Which pressure gives CaPd2 (cubic Laves) a mean nearest-neighbour distance of 2.79 Å, within 0.01 Å? We answer this with revTPSS calculations in VASP. We treat the settings as a discrete list: 0, 4, 8 and 12 GPa. A run at any value outside this list is not possible.

We begin at 0 GPa, which gives 2.86 Å. So far the result is too high. We know that pressure usually brings the atoms closer together. This points us to 8 GPa, and the run there gives 2.80 Å. This is within the tolerance, so the search stops here.